Crystals with the zinc-blende structure with a desired static permittivity

Among 12 crystals with the zinc-blende structure, we seek one with a static permittivity of 3.7 ± 0.3, computing candidates in turn with PBE using VASP 6.6.1.

From earlier calculations, the candidates have the following band gaps:

```
candidate	band gap (eV)
AlN	3.3
GaP	1.6
BeS	3.1
ZnS	2.0
SiC	1.4
ScN	2.4
CaS	3.6
MgS	3.4
BeTe	2.0
GeC	1.7
NaCl	4.9
MgTe	2.3
```

Guided by earlier results, in which crystals with the zinc-blende structure with a larger band gap mostly show a lower static permittivity, the search proceeds accordingly.

1. We start with CaS, whose static permittivity comes out as 6.3.
2. Since the value lies above the target, we turn to NaCl, whose band gap is larger at 4.9 eV. It gives 3.7.

The target is reached by NaCl, at 3.7.